The question was at which biaxial strain in the (001) plane the strain normal to the plane of Li5GaTeN2 (P4/mmm) comes to -0.14 %, within 0.03 %. We answered it with PBEsol calculations in VASP. Calculations are available only at -1, -0.5, +0.5 and +1 %.

We started at -0.5 % and obtained 0.16 %. So far the result is too high. It is known that a crystal that is stretched in a plane usually gets thinner across it. The search therefore moves to +0.5 %. There the value is -0.14 %. This meets the tolerance. In total, the search required two runs.